Among 13 crystals that contain indium, one with a density of 5.74 g/cm³, within 0.20 g/cm³, is wanted. Calculations with PBEsol in VASP 6.6.1 treat one candidate at a time.

The table below lists the mean atomic masses of the candidates, which are already known.

| candidate | structure | mean atomic mass (u) |
|---|---|---|
| InSb3Te4Se2 | Cm | 114.84 |
| Ti6AlInC2 | P4/mmm | 45.30 |
| RbKInAgCl6 | F-43m | 56.00 |
| MgIn4P4O | P-43m | 62.35 |
| InAsP2 | Cm | 62.92 |
| Ba2InSbO6 | Fm-3m | 60.72 |
| In3AsPN | Cm | 77.39 |
| AlGa2In3P6 | P31m | 58.06 |
| Ga2In2Bi3P | Pmm2 | 128.38 |
| In2Ir | P4/mmm | 140.62 |
| Al2InCu3O6 | C2/m | 37.95 |
| ZnGaInSe4 | I-4 | 80.83 |
| In2NiAu | P2/m | 121.33 |

In earlier results for crystals that contain indium, the mean atomic mass and the density mostly rise together, so a higher mean atomic mass points to a higher density. This rule informs the choice.

1. For In2NiAu, the first candidate, the calculation yields 10.42 g/cm³.
2. The result exceeds the target. We therefore turn to RbKInAgCl6, whose mean atomic mass of 56.00 u is lower. Its value is 3.42 g/cm³.
3. A linear estimate gives a mean atomic mass of about 77.65 u for the target. Of the candidates left, In3AsPN lies closest, at 77.39 u. It gives 5.69 g/cm³.

This value is close enough to the target of 5.74 g/cm³. The search among the crystals ends here.